The question was at which thickness of a film with (110) faces the mean nearest-neighbour distance of ZnO (zinc blende) would reach 1.9215 Å, within 0.0010 Å. Calculations with PBEsol+D3 in SIESTA were used to answer it. No settings other than 4.8, 6.4, 8.1 and 9.7 Å could be used for the runs.

Starting at 9.7 Å, the calculation gave 1.9244 Å. The first run used the extreme setting at one end of the available range, and its value was already too high. Only settings on one side of it could therefore bring the value down, and the next run used 6.4 Å, which gave 1.9064 Å.

The runs at 6.4 Å and 9.7 Å enclosed the target. The next setting, 8.1 Å, was taken from between them and gave 1.9211 Å. This lay within the tolerance of the target, and the search ended there after three runs.

The following table gathers all the runs in the order in which they were made.

| thickness (Å) | mean nearest-neighbour distance (Å) |
|---|---|
| 9.7 | 1.9244 |
| 6.4 | 1.9064 |
| 8.1 | 1.9211 |